Setting the mean nearest-neighbour distance of Zn6Cd2SeS7 (P3m1) by biaxial strain in the (0001) plane

Using LAMMPS at the Stillinger-Weber level, we searched for the biaxial strain in the (0001) plane giving Zn6Cd2SeS7 (P3m1) a mean nearest-neighbour distance of 2.3724 Å, within 0.0006 Å. We can carry out calculations at -1.6, -0.8, 0, +0.8 and +1.6 %, and at no other settings.

At −1.6 % the result is 2.3626 Å. So far the result is too low, and stretching a crystal usually moves its atoms apart. That points to −0.8 %, which gives 2.3651 Å.

Linearly, the target should lie near +1.54 %. The closest setting available is +1.6 %, and it gives 2.3738 Å. The target is enclosed by −0.8 % and +1.6 %. A run at +0.8 %, between them, yields 2.3707 Å. 2.3724 Å falls between the results for +0.8 % and +1.6 %, two adjacent settings, but neither result is within the tolerance, so no setting qualifies. The best is +1.6 %, with 2.3738 Å. A straight line between them meets the target at roughly +1.24 %.